Which of 11 crystals that contain nitrogen has a band gap of 3.2 eV, within 0.1 eV? The band gap was calculated with HSE06@PBE in GPAW, one candidate at a time. The geometries used here come from an earlier relaxation with PBEsol, not with the method that produced the tabulated values.

The candidates are listed below together with their mean atomic mass, which was already available.

```
candidate   structure  mean atomic mass (u)
BaSrIN            R3m                 91.46
BNO4              I-4                 14.80
GaInC3N6          R3c                 27.69
Ca2MgC3N6        C2/m                 18.71
LiMgN        P4_2/mmc                 15.08
P3N5             Imm2                 20.37
AlGa5P4N2          Cm                 43.96
Y5GaN6          P-6m2                 49.86
Ba2NCl           R-3m                 81.03
GaN         rock salt                 41.87
AlGa5In2N8         Cm                 44.83
```

Earlier data on crystals that contain nitrogen point the way here. Those with a higher mean atomic mass mostly show a smaller band gap.

First in line is GaN. Its band gap is 1.6 eV. The value falls short, which points to a crystal with a lower mean atomic mass. Next is P3N5 (20.37 u), giving 4.1 eV. The last two results, joined by a straight line, suggest a mean atomic mass of about 28.11 u. The nearest candidate still available is GaInC3N6 at 27.69 u. It gives 3.2 eV. At 3.2 eV, the GaInC3N6 result meets the target, and three runs were needed in all.